Which of 9 films that contain germanium has an ionisation energy of 4.7 eV, within 0.1 eV? The ionisation energy is calculated for one candidate at a time with PBEsol in Quantum ESPRESSO. The following values of mean nearest-neighbour distance come from earlier calculations on the candidates.

```
candidate,crystal structure,film,mean nearest-neighbour distance (Å)
Sc2HfGeO7(010),Cm,4.4 Å,1.8683
MgGeN2(100),Pna2_1,11.0 Å,1.8668
TiGeO4(001),I4_1/a,5.1 Å,1.8138
K2GeF6(10-10),P-3m1,14.6 Å,2.0285
SiGeN2O(100),P2_1,9.6 Å,1.6833
Sc2GeTe3Se(100),Imm2,14.3 Å,2.6992
Si2GeN4(010),P2_1/m,4.5 Å,1.6997
CdGeN2(11-20),P3m1,4.9 Å,1.8963
GePb4Te4Se(11-20),R3m,4.4 Å,2.8798
```

A guide for the search comes from earlier results for films that contain germanium. Within this group, a larger mean nearest-neighbour distance mostly goes with a lower ionisation energy. We start with Sc2HfGeO7(010). Its ionisation energy comes out as 5.8 eV. The value is too high. We move to a larger mean nearest-neighbour distance and take K2GeF6(10-10) (2.0285 Å), which gives 7.4 eV. With K2GeF6(10-10) the value moved away from the target, contrary to the rule of thumb. The mean nearest-neighbour distance evidently does not decide everything, and the search goes on. Since the value is too high, the next crystal should have a larger mean nearest-neighbour distance. The choice is GePb4Te4Se(11-20), at 2.8798 Å, and it yields 4.7 eV. This value satisfies the tolerance, and the search among the crystals stops with this one.